At which biaxial strain in the (0001) plane does WMoTe3Se (P3m1) have a minimum direct gap of 1.12 eV? We accept a deviation of 0.01 eV. The calculations use GLLB-SC in GPAW. The structures used here come from an earlier relaxation with rev-vdW-DF2, which is another method. You can run the calculation at -2.4, -1.6, -0.8 and 0 %, but at no other setting.

The first run is at −2.4 %. It gives 1.20 eV. The result of the first run, at an end setting, is too high. This leaves settings on one side only. So −1.6 % is the next choice. It gives 1.12 eV. The result is within the tolerance. The search is done.